Calculations with SevenNet-0 in SevenNet are used to determine the pressure at which Al4CuRh (Cmmm) has a mean nearest-neighbour distance of 2.428 Å, within 0.005 Å. Calculations are available only at 0, 5, 10 and 15 GPa, so the question can be answered only for these settings.

Starting at 0 GPa, the calculation returns 2.521 Å.
Given that pressure usually brings the atoms closer together, and that the present value is too high, the setting 5 GPa follows. Its result is 2.483 Å.
According to a linear estimate from the last two runs, the target lies at about 12.2 GPa. A run at the nearest available setting, 10 GPa, gives 2.451 Å.
From a straight line through the latest two points, the target is expected at about 13.6 GPa. The next run therefore uses 15 GPa, the closest available setting, and yields 2.426 Å.
That value is acceptable, and the search is complete.